Using PBEsol in Quantum ESPRESSO 7.5, we look for the strain along [0001] under uniaxial stress that brings the mean nearest-neighbour distance of CoIr (R-3m) to 2.61 Å, within 0.01 Å. We restrict the search to -2.4, -1.2, 0, +1.2 and +2.4 %, since these are the only settings at which a run is possible.

At 0 %, our first run yields 2.57 Å. So far the result is too low. We know that stretching a crystal usually moves its atoms apart. This points us to +1.2 %, and the run there gives 2.59 Å.

The last two runs, joined by a straight line, put the target at about +2.4 %. We take +2.4 % as the nearest setting and find 2.61 Å. That value lies close enough to the target, 2.61 Å, and we stop after three runs.